The question is at which strain along [001] under uniaxial stress the volume per atom of Sr2ZrRuO6 (I4/m) reaches 12.929 Å³, within 0.007 Å³. I answered it with PBEsol calculations in Quantum ESPRESSO 7.5. We can run the calculations at 0, +0.8, +1.6 and +2.4 % and at no other setting.

Starting at +1.6 %, the result is 12.884 Å³.

So far the value is too low. The next setting follows from the fact that stretching a crystal usually gives it more volume, which points to +2.4 %. Its result is 12.931 Å³.

That is within the tolerance, so the search stops here.

The runs, interpolated, place exactly 12.929 Å³ at around +2.366 %.